Using UPET with PET-OMAD-S, the minimum optical phonon frequency is calculated for one candidate at a time, to find which of 15 crystals of space group I-4m2 has a value of 141.29 cm⁻¹, within 4.00 cm⁻¹. From previous calculations, the bulk modulus is known for all of the candidates. These values are collected in the table.

| candidate | bulk modulus (GPa) |
|---|---|
| TiMoN | 219.71 |
| AlB2SbP2 | 107.07 |
| Hg3Te2S | 44.81 |
| Zn3Te2S | 55.45 |
| Ga3BiAs2 | 54.63 |
| GaIn2Sb3 | 44.17 |
| Al2InSbP2 | 64.99 |
| Y2AlGa2N5 | 147.62 |
| GaIn4P5 | 67.61 |
| AlIn2As3 | 57.59 |
| La3Ge2N3O4 | 202.39 |
| Ti2Mo2CN | 185.74 |
| GaIn4As4N | 65.96 |
| AlIn2AsP2 | 66.34 |
| VMoC | 194.80 |

Earlier results for crystals of space group I-4m2 show that those with a higher bulk modulus mostly also have a higher minimum optical phonon frequency. This was used to guide the choice of candidates.

1. The search starts with Ti2Mo2CN, which gives 133.37 cm⁻¹.
2. The result lies below the target, so VMoC is tried next, as its bulk modulus is higher (194.80 GPa). It gives 142.56 cm⁻¹.

The result is within the tolerance, which means this crystal is the answer, found after two runs.